The aim was to find the biaxial strain in the (001) plane for which LiAu3 (I4/mmm) has a mean nearest-neighbour distance of 2.890 Å, to a tolerance of 0.003 Å. Calculations were carried out with PBE in GPAW 26.7.0. Runs are available at 0, +0.75, +1.5 and +2.25 % and at no other settings.

The search started at +0.75 %, where the value obtained was 2.870 Å. The value obtained so far was too low. Since stretching a crystal usually moves its atoms apart, the next run used +1.5 %, which gave 2.892 Å. The result is within the tolerance, and no further runs were needed. In total the search took two runs.